The task is to find the strain along [100] under uniaxial stress at which ZrS2 (Pca2_1) has an effective hole mass of 0.440 mₑ, within 0.004 mₑ, using RPBE calculations in VASP 6.6.1. The structures themselves come from an earlier relaxation with PBEsol. The search is confined to -1.5, -0.75, 0, +0.75 and +1.5 %, as these are the only settings at which runs can be made.

At 0 %, the starting point, the result is 0.382 mₑ.

Too low, then. To learn which way the value moves, a second calculation at +0.75 % follows, and it yields 0.367 mₑ.

Moving that way only made things worse. On the other side, at −0.75 %, the value is 0.406 mₑ.

A linear estimate puts the target at about −2.06 %. With −1.5 % as the closest available setting, the calculation returns 0.439 mₑ.

That meets the target within the tolerance, so no further runs are needed.

Laid out in order, the runs described above look like this.

```json
[
  {"strain (%)": 0, "hole mass (mₑ)": 0.382},
  {"strain (%)": 0.75, "hole mass (mₑ)": 0.367},
  {"strain (%)": -0.75, "hole mass (mₑ)": 0.406},
  {"strain (%)": -1.5, "hole mass (mₑ)": 0.439}
]
```